Which of 15 crystals that contain bismuth has an elastic constant C11 of 307 GPa, within 10 GPa? The elastic constant C11 is calculated with MACE-MPA-0 in MACE, one candidate at a time.

The volume per atom of each candidate is known from earlier calculations and is listed below.

```
candidate	volume per atom (Å³)
ScIn2BiO6 (P-3m1)	14.470
KSn2BiO6 (Fm-3m)	13.480
LuYBiSb (R3m)	30.031
BaMnBiP (I4/mmm)	27.066
CaAg4Bi2 (R-3m)	23.783
NiRuBi2 (P-3m1)	20.171
LiTi2BiO6 (P4/mmm)	11.784
Zn4Bi3Sb (P-6m2)	24.693
Ba2NbBiO6 (Fm-3m)	16.603
Th2BiIO2 (P4mm)	22.524
Bi2SbTe2S (P-3m1)	30.111
RhBiSO2 (P4mm)	16.475
NaTa2BiO6 (Fm-3m)	13.086
Nb2Cd3Bi4 (P-43m)	31.778
BaMg2Bi2 (P-3m1)	34.647
```

For crystals that contain bismuth, earlier results suggest that a larger volume per atom usually comes with a lower elastic constant C11, so the choice follows that trend.

For Bi2SbTe2S, chosen first, the result is 75 GPa. The last value is too low. Choosing a smaller volume per atom leads to NaTa2BiO6, with a volume per atom of 13.086 Å³, which gives 359 GPa. From a linear estimate, the target corresponds to a volume per atom of roughly 16.203 Å³. We therefore calculate RhBiSO2, whose volume per atom of 16.475 Å³ is nearest to this, and obtain 181 GPa. A straight line through the last two results puts the target at a volume per atom of about 14.076 Å³. Of the remaining candidates, ScIn2BiO6 comes nearest (14.470 Å³) and gives 205 GPa. The value is too low. Moving to a smaller volume per atom, we calculate KSn2BiO6, whose volume per atom is 13.480 Å³, and obtain 291 GPa. Taken together, the results so far and the rule that guided the search place the wanted crystal at a volume per atom between 13.086 Å³ and 13.480 Å³. None of the untried candidates falls in that range, so the search ends without a match. The closest result was that of KSn2BiO6, at 291 GPa.